The elastic constant C33 of 14 crystals that contain bismuth is calculated one by one with LDA in CP2K 2026.2 until one comes within 3 GPa of 329 GPa. The table below collects the mean nearest-neighbour distance of the candidates, as found in earlier calculations.

\begin{tabular}{lrr}
\hline
candidate & structure & mean nearest-neighbour distance (Å) \\
\hline
BiSbSe3 & R3m & 2.85 \\
In2BiAs & I-42d & 2.69 \\
Bi2SeO2 & I4/mmm & 2.50 \\
GeBi2Te2Se2 & R3m & 2.89 \\
Al3BiO6 & R3 & 1.91 \\
In2CuBiSe2 & I-4m2 & 2.57 \\
GeBi2Se4 & R-3m & 2.77 \\
BiSe & P-3m1 & 2.91 \\
Bi2SbSe3 & P3m1 & 2.89 \\
ScBiTe2S & R3m & 2.82 \\
Al2BiAs & P3m1 & 2.53 \\
GeBi2Te3S & R3m & 2.91 \\
Al2GaBiAs2 & P3m1 & 2.48 \\
GeBi2Se4 & R3m & 2.80 \\
\hline
\end{tabular}

Since earlier results for crystals that contain bismuth show that those with a larger mean nearest-neighbour distance mostly have a lower elastic constant C33, the mean nearest-neighbour distance of each candidate offered a guide to where its elastic constant C33 would lie. For the first candidate, GeBi2Te2Se2, the calculated elastic constant C33 is 54 GPa. The result lies below the target. The next candidate therefore has a smaller mean nearest-neighbour distance: Al3BiO6, at 1.91 Å, which gives 330 GPa. The crystal therefore meets the condition, and no further candidates need to be checked.